The task: find the pressure that gives La2ScFeO6 (P4/mmm) a lattice parameter a of 3.86 Å, within 0.01 Å. We use PBE in the unnamed plane-wave code. The available runs use 0, 5, 10 and 20 GPa, and nothing lies in between.

A first run at 0 GPa returns 3.99 Å. The current result is too high. Since pressure usually shortens the lattice parameters, the next run moves to 10 GPa, which gives 3.91 Å. A straight line through the last two runs reaches the target at about 16.3 GPa. The nearest available setting is 20 GPa, and it gives 3.86 Å. This lies within the tolerance, so the search stops after three runs.